The task is to tune the biaxial strain in the (100) plane for SnO2 (rutile) until its minimum optical phonon frequency is 143.90 cm⁻¹, give or take 0.70 cm⁻¹. Each run is a HISS calculation in the unnamed code. Only -0.75, 0, +0.75 and +1.5 % can be used as settings.

The search begins at 0 %, where the value is 139.33 cm⁻¹. That is below the target. A single run cannot tell the direction, so we also try +1.5 %. It gives 149.57 cm⁻¹. Draw a straight line through the last two points. It hits the target near +0.67 %. The next run is at +0.75 % and gives 144.33 cm⁻¹. The result lies within the tolerance, so the search is over.